### Screening crystals that contain gallium for a target minimum direct gap

Calculations with B3LYP in VASP are run on one candidate at a time to find which of 12 crystals that contain gallium has a minimum direct gap of 0.44 eV, within 0.10 eV. Structures come from an earlier relaxation with PBE.

Listed below is the mean atomic mass of each candidate, known beforehand.

```
candidate	mean atomic mass (u)
Ga8Sb3As3P2 (P3m1)	75.61
Al4Ga4Sb5As3 (P3m1)	76.27
ScGaBN3 (P3m1)	27.92
Ga3SbAsP (Imm2)	72.80
Al2GaInN4 (P3m1)	36.82
AlGaInAs3 (P3m1)	72.72
GaP (zinc blende)	50.35
Ga3As2P (P3m1)	65.00
GaIn5P6 (P3m1)	69.14
GaInN2 (P-4m2)	53.14
GaInBN3 (P3m1)	39.56
YGaO3 (R32)	41.33
```

Earlier results suggest that, within crystals that contain gallium, the minimum direct gap is mostly smaller where the mean atomic mass is higher. This informs the next choice.

1. Starting with GaInN2, the calculated minimum direct gap is 1.65 eV.
2. The last result is too high, so a crystal with a higher mean atomic mass comes next: GaIn5P6, at 69.14 u. It gives 1.43 eV.
3. Above target. Next is Al4Ga4Sb5As3, whose mean atomic mass is higher, at 76.27 u. It returns 0.52 eV.

The search ends with this crystal, which meets the target after three runs.